In this example we have 13 crystals of space group Cmmm and want to find one whose bulk modulus is 156.06 GPa, within 7.00 GPa. The bulk modulus is calculated for one candidate at a time, using PET-OMat-S in UPET. Earlier calculations have already provided the mean nearest-neighbour distance for every candidate, as shown in the table below.

<table>
<tr><th>candidate</th><th>mean nearest-neighbour distance (Å)</th></tr>
<tr><td>Mg3PbSe2S2</td><td>2.7133</td></tr>
<tr><td>SnPb3Te4</td><td>3.2492</td></tr>
<tr><td>TiTaN</td><td>2.0866</td></tr>
<tr><td>In2CoAu</td><td>2.7556</td></tr>
<tr><td>BaNi3O4</td><td>2.0155</td></tr>
<tr><td>MnZn6</td><td>2.6285</td></tr>
<tr><td>HfTiN</td><td>2.1431</td></tr>
<tr><td>Mn3Co2Ni</td><td>2.4789</td></tr>
<tr><td>TiSiO4</td><td>1.8398</td></tr>
<tr><td>CaZn4Pd</td><td>2.7106</td></tr>
<tr><td>Al6Co2NiRu3</td><td>2.5358</td></tr>
<tr><td>NiCu2Pt</td><td>2.6001</td></tr>
<tr><td>NbRuO4</td><td>2.0225</td></tr>
</table>

We can let earlier results guide the search. Among crystals of space group Cmmm, those with a larger mean nearest-neighbour distance have mostly shown a lower bulk modulus. We begin with MnZn6, whose bulk modulus comes out as 74.15 GPa. The result is too low. Following our rule, we turn to TiTaN, which has a smaller mean nearest-neighbour distance of 2.0866 Å, and obtain 237.53 GPa. A linear estimate from the last two results gives a mean nearest-neighbour distance of about 2.3568 Å. The closest remaining candidate is Mn3Co2Ni, at 2.4789 Å. The result is 160.91 GPa. That is close enough to 156.06 GPa, which makes this crystal the one we wanted. We needed three runs to find it.